We look for the strain along [100] under uniaxial stress at which Zr2HfTiO8 (I-42m) has a transverse strain of 1.0 %, within 0.1 %, and run SevenNet-l3i5+D3(BJ) calculations in SevenNet to find it. Runs exist only at the following settings: -3, -1.5, +1.5 and +3 %.

The search begins at −1.5 %, which gives 0.5 %. So far the result is too low. Because a crystal that is stretched in one direction usually shrinks across it, the next run uses −3 % and obtains 1.0 %. The target, 1.0 %, is reached within the tolerance, and the search stops.